Among 12 crystals that contain silicon, we look for a crystal whose formation energy equals -0.43 eV/atom within 0.08 eV/atom. Each candidate is calculated in turn with r2SCAN in VASP.

For each candidate, the volume per atom is known from earlier calculations and appears in the table below.

```
candidate          volume per atom (Å³)
NbW3Si8 (Immm)                    13.69
NiPdSi2 (Pmm2)                    12.83
Zn2Si2As3P (C2)                   20.77
Si2Sn3Pb3 (P3m1)                  33.66
SrCa3Si8 (C222)                   21.15
SiGePb2 (C2/m)                    30.67
Ca6SiGeO2 (Fm-3m)                 20.91
Ta2SiGe (Immm)                    16.16
MgSiO3 (C2/c)                     10.72
K3AuSi4 (Pmmn)                    29.17
Si5Ge5SnC (Pm)                    20.26
HfCoPdSi2 (Cmme)                  14.30
```

Among crystals that contain silicon, a larger volume per atom mostly goes with a higher formation energy in earlier results. We use this trend to choose the next candidate.

For Ca6SiGeO2, the first candidate, we obtain a formation energy of -1.69 eV/atom. Since the result is too low, the next candidate has a larger volume per atom. For SiGePb2 (30.67 Å³), we obtain 0.28 eV/atom. The straight line through the last two results meets the target at a volume per atom of about 27.15 Å³, so K3AuSi4, with 29.17 Å³, comes next. It gives -0.21 eV/atom. The value exceeds the target, and we choose SrCa3Si8, whose volume per atom is smaller at 21.15 Å³. It gives -0.40 eV/atom. This crystal is the one sought, and the search ends.